**Biaxial strain in the (001) plane required for a target mean nearest-neighbour distance in Ba2HfTiO6 (Pmm2)**

The question here is at which biaxial strain in the (001) plane the mean nearest-neighbour distance of Ba2HfTiO6 (Pmm2) reaches 2.1546 Å, within 0.0020 Å. Calculations with PBEsol in VASP are used to answer it. The available settings are limited to -2.4, -1.2, 0, +1.2 and +2.4 %, and no runs are possible between or beyond them.

The first run, at -1.2 %, gives 2.1246 Å. The value so far is too low. Since stretching a crystal usually moves its atoms apart, the next run moves to 0 %, which gives 2.1370 Å.

Drawing a straight line through the last two results gives about +1.7 % for the target. The closest setting that can be run is +1.2 %. It gives 2.1463 Å. From the last two runs, a linear estimate places the target near +2.3 %. The run at +2.4 %, the nearest available setting, gives 2.1540 Å. That is within the accepted range of the target, so the search finishes here.

The runs discussed so far are summarized below, in the sequence in which they were performed.

| strain (%) | mean nearest-neighbour distance (Å) |
|---|---|
| -1.2 | 2.1246 |
| 0 | 2.1370 |
| 1.2 | 2.1463 |
| 2.4 | 2.1540 |